## The Debye temperature of LiCu2Si (Heusler) as a function of pressure

At which pressure does the Debye temperature of LiCu2Si (Heusler) come to 474 K, to within 5 K? This question is addressed through PET-OMAD-S calculations carried out in UPET 0.3.1. Calculations can be carried out only at the following settings: 0, 5, 10, 15 and 20 GPa.

The initial run was made at 20 GPa and produced 529 K.

The first run used the setting at one end of the range, and its value came out too high. That leaves only the settings on one side, so 15 GPa is tried next. It gives 507 K.

The last step went in the right direction but not far enough, so the next run was made further on, at 10 GPa. It gave 484 K.

As the last step did not go far enough, though in the right direction, the next setting was 5 GPa. It produced 459 K.

The available settings do not permit a result within the tolerance. The results for 5 GPa and 10 GPa, which are adjacent, bracket the target of 474 K without either falling inside the tolerance. The setting 10 GPa comes nearest, with 484 K, and linear interpolation gives an estimate of about 8.0 GPa for the target.